Here we have 11 crystals of space group Immm. We want one whose density is 6.23 g/cm³, give or take 0.20 g/cm³. The runs use PET-OMat-S in UPET 0.3.1, one candidate at a time. Each candidate's mean atomic mass is known in advance. It is listed below.

| candidate | mean atomic mass (u) |
|---|---|
| Sc6GaInN8 | 35.40 |
| TiNbSi2 | 49.24 |
| Ta3NbO8 | 63.65 |
| Hf2TiC3 | 73.48 |
| HgPb2Te3 | 166.30 |
| Pd2Pt4Si2Ge | 124.66 |
| Ge2PbTe3 | 122.54 |
| Ti2TaC3 | 52.12 |
| CaMg3H8 | 10.09 |
| Zr4NbN5 | 52.78 |
| Ni4RuSi10 | 41.11 |

For crystals of space group Immm, earlier results link mean atomic mass and density. Where the mean atomic mass is higher, the density is mostly higher too. This helps us pick candidates.

1. The first candidate is Hf2TiC3. Its density comes out as 10.33 g/cm³.
2. Too high. We need a lower mean atomic mass, so we take CaMg3H8 (10.09 u). It gives 1.46 g/cm³.
3. A linear estimate through the two most recent results gives a mean atomic mass of about 44.18 u. Of the candidates still available, Ni4RuSi10 lies nearest at 41.11 u, and its result is 5.00 g/cm³.
4. Linear estimate puts the mean atomic mass at about 51.89 u, so Ti2TaC3 (52.12 u) is next. It gives 8.20 g/cm³.
5. The straight line through the last two results reaches the target at a mean atomic mass of about 45.34 u, and TiNbSi2 (49.24 u) is closest among those left. It gives 5.32 g/cm³.

The search is over, and it found nothing. By the results and the search rule, the mean atomic mass of the wanted crystal should be between 49.24 u and 52.12 u. No untried candidate has a value there. The best result was that of TiNbSi2, which gave 5.32 g/cm³.